The density of Eu2CdHg (Heusler) should come to 9.2 g/cm³, within 0.1 g/cm³. The question is which share of Eu replaced by Lu achieves this. Runs with PBE in VASP are used to find out. Only 0, 25, 50, 75 and 100 % can be used. Other settings are not available for runs.

The first run is at 0 %. It gives 8.6 g/cm³. Run one sat at the edge of the available settings. It came out too low. The remaining candidates all lie on one side. Next is 25 %. Its value is 9.2 g/cm³. The result meets the target of 9.2 g/cm³ within the tolerance. The search stops after two runs.